This section determines, by calculation with PBE in GPAW, the biaxial strain in the (111) plane that gives SiC (zinc blende) a mean nearest-neighbour distance of 1.857 Å to within 0.002 Å. At settings other than -3, -1.5, 0, +1.5 and +3 %, no runs could be done.

The first run, at 0 %, gives 1.899 Å.
The current result is too high, and stretching a crystal usually moves its atoms apart. This fixes the side on which the next setting is chosen. At -1.5 % the calculation gives 1.878 Å.
Drawing a straight line through the two most recent results gives an estimate of about -3.0 %. At the nearest available setting, -3 %, the value is 1.857 Å.
Since this value satisfies the tolerance, the search terminates after three runs.